A search among crystals of space group Fm-3m for a chosen effective electron mass

Goal: an effective electron mass of 0.385 mₑ, to within 0.010 mₑ. The candidates are 8 crystals of space group Fm-3m. PBEsol calculations in GPAW are run for one at a time. The minimum direct gap of every candidate is known from earlier calculations. Here they are.

```
candidate,minimum direct gap (eV)
RbTl2BiI6,2.47
K2AgSbBr6,1.83
Ag2SeBr6,0.80
Cs2InAgF6,1.91
K2NaAsCl6,3.22
Sr2TiPbO6,2.07
Na2AgSbBr6,1.83
Ba2ZrTiO6,2.35
```

The choice is guided by earlier results. In crystals of space group Fm-3m, a larger minimum direct gap mostly comes with a larger effective electron mass.

The first candidate is K2AgSbBr6. Its effective electron mass comes out at 0.263 mₑ.

Too low. We move to a larger minimum direct gap and pick RbTl2BiI6 (2.47 eV). The result is 0.590 mₑ.

A straight line through the last two results puts the target at a minimum direct gap of about 2.07 eV. Of those left, Sr2TiPbO6 comes nearest, at 2.07 eV. It gives 0.383 mₑ.

It meets the tolerance. This crystal is the answer, found after three runs.